The target is a Fermi velocity of 4.02 ×10⁵ m/s for CaCoO2 (P4/mmm), within 0.01 ×10⁵ m/s, and the setting to find is the strain along [100] under uniaxial stress. The runs used BLYP+U in VASP. The geometries come from a prior relaxation with PBE. The setup allows runs at -1.6, -0.8, 0, +0.8 and +1.6 % and at no other settings.

The first run, at 0 %, gives 4.08 ×10⁵ m/s. Too high. One point does not tell which way to move, so the next run is at -0.8 % and gives 4.09 ×10⁵ m/s. Since that step went the wrong way, the next setting is +0.8 %, on the other side, giving 4.05 ×10⁵ m/s. Drawing a straight line through the last two results puts the target near +2.00 %. I ran the nearest setting, +1.6 %, and got 4.00 ×10⁵ m/s. Between the neighbouring settings +0.8 % and +1.6 %, the result crosses 4.02 ×10⁵ m/s, but neither one is within the tolerance. So no available setting meets the target. The closest result is 4.00 ×10⁵ m/s, from +1.6 %. Linear interpolation puts 4.02 ×10⁵ m/s at about +1.28 %.